Which of 12 crystals of space group Pmm2 has a minimum direct gap of 2.483 eV, within 0.200 eV? The minimum direct gap is calculated with r2SCAN in VASP 6.6.1, one candidate at a time. The table below lists the mean nearest-neighbour distance for each candidate, as obtained in earlier calculations.

| candidate | mean nearest-neighbour distance (Å) |
|---|---|
| ZnHgTeS | 2.5097 |
| BaTi2PbO6 | 2.0454 |
| Zr2SnPbO6 | 2.1202 |
| BaZr2PbO6 | 2.1908 |
| AlGaAsP | 2.4014 |
| NbPb2SbO6 | 2.0499 |
| ZnCdSeS | 2.4361 |
| Be3HgSe2S2 | 2.2233 |
| BaHf2PbO6 | 2.1877 |
| In3BAs2P2 | 2.3231 |
| AlGa2InSb4 | 2.6858 |
| Ti2SnPb3O9 | 2.0380 |

Among crystals of space group Pmm2, earlier results indicate that a larger mean nearest-neighbour distance mostly goes with a smaller minimum direct gap. The choice of candidates was guided by this.

ZnHgTeS is calculated first: 0.175 eV.

Too low. Next is Zr2SnPbO6, whose mean nearest-neighbour distance is smaller (2.1202 Å). Result: 2.017 eV.

To raise the value, NbPb2SbO6 is calculated (mean nearest-neighbour distance 2.0499 Å, smaller): 1.438 eV.

Departure from the rule of thumb at NbPb2SbO6: the result moved away from the target. More than the mean nearest-neighbour distance is involved. The search is continued. To raise the value, Ti2SnPb3O9 is calculated (mean nearest-neighbour distance 2.0380 Å, smaller): 2.525 eV.

This matches the target within the tolerance, and the search ends with this crystal.